Solving for biaxial strain in the (0001) plane at a prescribed band gap of AlGaIn2O6 (R3)

Target: a band gap of 2.270 eV within 0.010 eV for AlGaIn2O6 (R3). Variable: biaxial strain in the (0001) plane. Calculations: PBEsol, VASP 6.6.1. The admissible settings are -4.5, -3, -1.5 and 0 %, and no others.

Starting at 0 %: 2.118 eV.

Since the first run already sat at an end of the range and came out too low, every remaining candidate lies on one side of it. Next: -3 %. Result: 2.359 eV.

A straight line through the last two runs reaches the target at about -1.9 %. The nearest available setting is -1.5 %, which gives 2.263 eV.

This is within the tolerance, and the search ends.